# Screening crystals that contain nitrogen for a target minimum direct gap

Which of 11 crystals that contain nitrogen has a minimum direct gap of 1.816 eV, within 0.090 eV? The minimum direct gap is calculated for one candidate at a time with r2SCAN in VASP.

Earlier calculations give the volume per atom of each candidate, as listed below.

| candidate | structure | volume per atom (Å³) |
|---|---|---|
| Sc2GaInN4 | Pmmm | 11.328 |
| Y2Sc3N5 | C2/m | 12.789 |
| AlIn3N4 | Pc | 14.146 |
| AlGaIn2N4 | I-4 | 13.039 |
| ScAlBN3 | P3m1 | 10.232 |
| GaIn5N6 | P3m1 | 14.941 |
| Y6ScInN8 | R-3m | 14.000 |
| GaB4N5 | R3m | 6.923 |
| Sc2AlIn3N6 | Pm | 11.580 |
| YScIn2N4 | P3m1 | 15.826 |
| Sc3InN4 | C2/c | 11.777 |

Among crystals that contain nitrogen, a larger volume per atom has mostly gone with a smaller minimum direct gap in earlier results, and the search uses this as a guide.

1. The calculation for GaB4N5, the first candidate, gives 3.400 eV.
2. Since the value is too high, the search turns to a larger volume per atom, choosing Sc2GaInN4 (11.328 Å³). It gives 0.825 eV.
3. A linear estimate places the target at a volume per atom of about 9.633 Å³. The nearest candidate still available is ScAlBN3, with 10.232 Å³, and its result is 3.121 eV.

The search ended without a match. Judging by the results so far and the rule that guided the search, the wanted crystal should have a volume per atom between 10.232 Å³ and 11.328 Å³, but none of the untried candidates falls in that range. The closest result was that of Sc2GaInN4, at 0.825 eV.